Below, the share of Sb replaced by As is varied for Mg3Sb2 (P-3m1) until its band gap lies within 0.030 eV of 0.861 eV. The calculations were done in ABINIT 10.8.3 with PBE. Keep in mind that runs exist for 25, 50, 75 and 100 % only.

At 50 %, the first run gives 0.415 eV. That is too low, and one run alone does not show which way to go, so a second run is made at 100 %. It gives 0.843 eV. With this result the target of 0.861 eV is met, and the search ends.